# Tuning the minimum direct gap of ZnTe (P6_3mc) through the biaxial strain in the (0001) plane

We want to find the biaxial strain in the (0001) plane at which the minimum direct gap of ZnTe (P6_3mc) reaches 1.300 eV, within 0.009 eV. To answer this, we run AM05 calculations in VASP. The settings open to us are limited to -1, 0, +1 and +2 %, so only these can be considered.

At +1 %, the first calculation yields 1.201 eV. We are too low so far, but one point alone does not show the direction. A run at +2 % gives 1.080 eV. A straight line through the last two runs reaches the target at about +0.2 %. The nearest setting available is 0 %, which gives 1.276 eV. We moved in the right direction but did not go far enough. The next run is at -1 %, further on, and gives 1.298 eV. With this, the target of 1.300 eV is met within the tolerance, and we stop.